### Search among crystals that contain tellurium for a target mean nearest-neighbour distance

Calculations with PBEsol in GPAW 26.7.0 are made for one candidate after another, to find which of 12 crystals that contain tellurium has a mean nearest-neighbour distance of 2.345 Å within 0.030 Å.

The following table lists the mean atomic mass of each candidate, which is already known.

| candidate | structure | mean atomic mass (u) |
|---|---|---|
| Ba3Te2Se | P-6m2 | 124.4 |
| Zn4TeS3 | Cm | 60.7 |
| RbLuTe2 | R-3m | 128.9 |
| Bi3SbTe3Se3 | Cm | 136.8 |
| SnPb3Te4 | Cmmm | 156.3 |
| Zn6Te3Se2S | P3m1 | 80.4 |
| CdPbTe2 | P4/mmm | 143.7 |
| Ge4Te2SeS | P2/m | 82.1 |
| In2TeS | Ima2 | 97.3 |
| ZnCoTe2 | R-3m | 94.9 |
| ZnCdHg2Te4 | I-42m | 136.2 |
| Ge3SnTe4 | Pm-3m | 105.9 |

Previous calculations on crystals that contain tellurium show a tendency for the mean nearest-neighbour distance to be larger when the mean atomic mass is higher, and this informs the selection.

The search begins with Ba3Te2Se. Its mean nearest-neighbour distance is calculated as 3.399 Å.

The value lies above the target. The next candidate has a lower mean atomic mass: Zn4TeS3, at 60.7 u, which gives 2.361 Å.

This crystal fulfils the requirement. No further candidates are examined.